### Which of the crystals of two elements has the wanted maximum zone-centre phonon frequency without LO shift

Which of 11 crystals of two elements has a maximum zone-centre phonon frequency without LO shift of 433 cm⁻¹, within 20 cm⁻¹? To find out, I calculated the maximum zone-centre phonon frequency without LO shift with Tersoff in LAMMPS for one candidate after another.

For all candidates the mean atomic mass was known beforehand, as listed here.

| candidate | mean atomic mass (u) |
|---|---|
| Si9Ge5 (R3m) | 44 |
| SiGe9 (R3m) | 68 |
| SiGe (P-6m2) | 50 |
| Si3Ge (Imm2) | 39 |
| Si3Ge (C2/m) | 39 |
| SiO2 (P6_322) | 20 |
| Si7Ge3 (Cm) | 41 |
| SiGe7 (Pmm2) | 67 |
| Si3C (P-4m2) | 24 |
| Si7Ge (Cm) | 34 |
| ZnO (wurtzite) | 41 |

For crystals of two elements, the earlier data suggest a pattern: the mean atomic mass and the maximum zone-centre phonon frequency without LO shift mostly move in opposite directions. So when I needed a lower maximum zone-centre phonon frequency without LO shift, I looked at candidates with a higher mean atomic mass.

I calculated ZnO first. The result was 662 cm⁻¹. Since the result was too high, the next candidate needed a higher mean atomic mass. I chose Si9Ge5, with 44 u, and got 515 cm⁻¹. A linear estimate from the last two results points to a mean atomic mass of about 46 u. Among those left, SiGe with 50 u comes closest, and its result was 507 cm⁻¹. To bring the value down, I turned to a crystal with a higher mean atomic mass. That was SiGe7, at 67 u, which gave 424 cm⁻¹. That matches the target of 433 cm⁻¹ within the tolerance, which makes this crystal the one sought. The search took four runs.